### Crystals of four elements screened for a given minimum direct gap

This search went through 10 crystals of four elements to find one with a minimum direct gap of 2.38 eV, within 0.09 eV, with the minimum direct gap obtained for each candidate in turn from LDA calculations in GPAW. The crystal structures had been relaxed beforehand with r2SCAN.

The table below gives the mean atomic mass of every candidate, which was known beforehand.

| candidate | mean atomic mass (u) |
|---|---|
| MgSc4ZnSe8 (F-43m) | 64 |
| LiAl3As2Se2 (P-4m2) | 49 |
| Sr2ScNbO6 (Fm-3m) | 41 |
| Al3Ga2InSb6 (Pm) | 89 |
| Sc3AlInN5 (Imm2) | 35 |
| Ca2TiSiO6 (Fm-3m) | 25 |
| LuScAl2O6 (P2_1/c) | 37 |
| ZrHf2Pb3O9 (Cmmm) | 81 |
| MgZnCd3Te5 (Cm) | 106 |
| Sr3HfTi2O9 (P4/mmm) | 45 |

We used a trend seen in earlier results for crystals of four elements: a higher mean atomic mass mostly went with a smaller minimum direct gap.

1. Sc3AlInN5 was taken first, and its minimum direct gap came out at 0.96 eV.
2. The value fell short of the target, so the search turned to a crystal with a lower mean atomic mass, Ca2TiSiO6 at 25 u. The result was 2.43 eV.

This was the crystal we had been looking for, and the search ended there.